Strain along [010] under uniaxial stress as a control parameter for the density of LuYTa2O8 (C2)

The strain along [010] under uniaxial stress at which the density of LuYTa2O8 (C2) equals 8.70 g/cm³ within 0.01 g/cm³ is sought. Calculations are carried out with PBEsol in VASP. Runs are possible at the following settings only: 0, +1, +2 and +3 %.

A first calculation at 0 % yields 8.75 g/cm³. Because stretching a crystal usually lowers its density and the current value is too high, +2 % is chosen for the next run. It yields 8.65 g/cm³. The last two runs are joined by a straight line, which meets the target at roughly +1.0 %. A run at +1 %, the nearest available setting, yields 8.70 g/cm³. The search therefore ends, the target of 8.70 g/cm³ having been reached within the tolerance after three runs.